Calculations with PBEsol in the unnamed code are used to determine the biaxial strain in the plane normal to [001] at which the shortest interatomic distance of YN (rock salt) equals 2.412 Å, within a tolerance of 0.002 Å. Calculations can be carried out only at the following settings: -1.87, -1.64, -0.63 and 0 %.

A first calculation is made at -1.87 %. The result is 2.383 Å.

Because the current value is too low and stretching a crystal usually moves its atoms apart, the setting is moved accordingly. The run at -0.63 % gives 2.413 Å.

The target of 2.412 Å is reached at -0.63 %, with 2.413 Å, after two runs in total.

If one interpolates between the runs, the value 2.412 Å itself corresponds to a setting of about -0.671 %.